For InP (zinc blende), the aim is to find the strain along [111] under uniaxial stress at which the minimum optical phonon frequency comes to 293.45 cm⁻¹ within 0.50 cm⁻¹. Calculations with PET-MAD-S 1.6+D3(BJ), carried out in UPET, settle the matter. Runs are possible at no settings other than -2, -1, +1 and +2 %, so the question can be answered only to within the spacing of this set.

A first calculation at −1 % yields 298.94 cm⁻¹. This is too high, and since a single run does not show which way to go, a second run is made at +1 %. It gives 293.39 cm⁻¹. With 293.39 cm⁻¹ at +1 %, the target of 293.45 cm⁻¹ is met, and the search ends after two runs. Interpolating between the runs, one would reach exactly 293.45 cm⁻¹ at about +0.98 %.